Among 12 crystals that contain boron, a crystal with a band gap of 1.22 eV, within 0.10 eV, was sought by calculating the band gap of one candidate after another with SCAN in GPAW 26.7.0. Before the calculations, the structures were relaxed with r2SCAN. Each candidate's mean atomic mass, which is known in advance, appears in the following table.

| candidate | structure | mean atomic mass (u) |
|---|---|---|
| Al5BN6 | P3m1 | 19.15 |
| YScBN3 | Imm2 | 31.12 |
| AlGa2BP2N2 | Pm | 33.40 |
| InBSbN | P3m1 | 65.35 |
| LaLuB12 | Fm-3m | 31.69 |
| BBr3 | P6_3/m | 62.63 |
| GaB3P4 | Cm | 28.26 |
| AlBSb2 | R3m | 70.33 |
| YGa2BN4 | P3m1 | 36.90 |
| Ga2InBN4 | P3m1 | 40.14 |
| AlB2N3 | P3m1 | 15.10 |
| WB2 | P6_3/mmc | 68.49 |

For crystals that contain boron, earlier calculations indicate that the band gap is mostly smaller where the mean atomic mass is higher. The search made use of this.

A calculation for InBSbN, the first candidate, yields 0.00 eV. Since the value falls short of the target, the next candidate is Ga2InBN4, whose mean atomic mass is lower at 40.14 u. Its result is 1.24 eV. This crystal is therefore the one that was sought, and the search ended there.